**Which biaxial strain in the (110) plane gives ScS (rock salt) the wanted minimum optical phonon frequency**

For ScS (rock salt), we vary the biaxial strain in the (110) plane and calculate the minimum optical phonon frequency with PET-OMAD-S in UPET until it meets 303.52 cm⁻¹, within 1.00 cm⁻¹. For this question, the workflow performs runs at -1.5, -0.75, +0.75 and +1.5 % and at no intermediate setting.

The search begins at -0.75 %, with a result of 332.47 cm⁻¹.

The value lies above the target. A single run gives no direction, so we try +1.5 % next and obtain 303.90 cm⁻¹.

This value falls within the tolerance, and the search concludes.